Adjustment of biaxial strain in the (010) plane to obtain a prescribed mean nearest-neighbour distance for Zn2Al3GaO8 (Cm)

The target is a mean nearest-neighbour distance of 1.873 Å for Zn2Al3GaO8 (Cm), with an accepted deviation of 0.002 Å. The required biaxial strain in the (010) plane is found from a series of LDA calculations in VASP 6.6.1. Runs are possible at the following settings only: -4.5, -3, -1.5 and 0 %.

The first run is made at -3 % and gives 1.857 Å.

The value obtained so far is too low. Since stretching a crystal usually moves its atoms apart, the next run is made with -1.5 %, which gives 1.872 Å.

The search therefore ends, the target of 1.873 Å having been reached within the tolerance after two runs.